The question is at which pressure the lattice parameter b of Ti2TaSnSe8 (P2/m) reaches 3.53 Å, within 0.01 Å. I answered it with r2SCAN+D3(BJ) calculations in VASP 6.6.1. I can only run the calculations at 0, 1, 2 and 4 GPa, so the answer has to come from one of those settings.

First I tried 0 GPa. That gives 3.60 Å.

The result so far is too high, and pressure usually shortens the lattice parameters. That points to 2 GPa, and the run there gave 3.56 Å.

A linear estimate from the last two runs gives roughly 3.5 GPa, so the next run was at 4 GPa, the closest I can do, with 3.53 Å.

That meets the target within the tolerance, after three runs.